The question is which of 11 mercury-doped crystals reaches a substitution energy of 4.55 eV, to within 0.20 eV. Each candidate is calculated in turn using r2SCAN+rVV10 in the unnamed code. For each candidate, the change in volume per atom was already available from earlier calculations:

| candidate | crystal structure | defect | change in volume (%) |
|---|---|---|---|
| ScGeSbTe4 | R3m | Hg-doped, cell of 28 atoms | -0.46 |
| GeSb4Te6S | P-3m1 | Hg-doped, cell of 48 atoms | -1.14 |
| ZnAg2SiO4 | Pc | Hg-doped, cell of 32 atoms | 1.78 |
| ScGaInSb3 | I4mm | Hg-doped, cell of 30 atoms | -0.46 |
| Ga3InAs4 | Amm2 | Hg-doped, cell of 32 atoms | -0.26 |
| InAg6Sn | Pmm2 | Hg-doped, cell of 32 atoms | -0.53 |
| ZnCu2SiTe4 | I-42m | Hg-doped, cell of 32 atoms | 1.31 |
| AlAgS2 | P3m1 | Hg-doped, cell of 36 atoms | 2.06 |
| SrAlGaS4 | P4/nbm | Hg-doped, cell of 28 atoms | 0.51 |
| Zn4SeS3 | R3m | Hg-doped, cell of 32 atoms | 1.77 |
| AlGa2In3N6 | Cm | Hg-doped, cell of 36 atoms | 2.20 |

Earlier results for mercury-doped crystals show that those with a larger change in volume per atom mostly have a higher substitution energy. This was used to guide the choice of the next candidate. Hg-doped ZnAg2SiO4 is calculated first, with a result of 3.10 eV. This is too low, so a crystal with a larger change in volume per atom is next: Hg-doped AlGa2In3N6, whose change in volume per atom is 2.20 %. It gives 4.66 eV. The result matches the target of 4.55 eV within the tolerance, so this crystal is the one sought.